We want the minimum direct gap of Bi3SbTe6 (single layer) at 1.098 eV, within 0.010 eV, and need the biaxial strain in its plane that gets us there. Method: LDA, program: SIESTA. The available settings are limited to 0, +0.8, +1.6 and +3.2 %, and the answer must be sought among these.

Run 1 at 0 % gives 1.258 eV. Since the first run already used an extreme setting and its value was too high, the search can only move one way. +0.8 % is next and gives 1.146 eV. The last step went the right way but not far enough, so we went on to +1.6 %. It gives 1.091 eV. This falls within the tolerance of the target, and the search ends after three runs. If we interpolate between the runs, the exact value of 1.098 eV falls at about +1.498 %.